The aim was to identify, among 10 crystals that contain sulfur, a crystal whose effective hole mass is 0.485 mₑ to within 0.020 mₑ, with each candidate calculated in turn by HISS in the unnamed code. From earlier calculations, the band gap is available for all candidates. These values are listed below.

```
candidate            band gap (eV)
Ga2CuAgTe2S2 (C2)              1.9
Al2Cu2SeS3 (C2)                3.5
Ag2HgSnTe3S (Cc)               0.7
Cu2HgSiSe2S2 (Fmm2)            1.9
Cu2HgSiS4 (I-42m)              2.2
ZnS (wurtzite)                 4.0
MgAg2SnTe3S (Cc)               1.2
Ga2CuAgTe2SeS (P1)             1.8
MgS (wurtzite)                 5.1
MgHg4S5 (I-4m2)                1.4
```

Since earlier results for crystals that contain sulfur show that a larger band gap mostly goes with a larger effective hole mass, the candidates are chosen with this in mind.

Calculated first, Ga2CuAgTe2SeS has an effective hole mass of 0.291 mₑ.

As the result is too low, ZnS was taken next because of its larger band gap, 4.0 eV, and it gives 0.498 mₑ.

As this value agrees with 0.485 mₑ within the tolerance, this is the crystal sought, and the search ends here.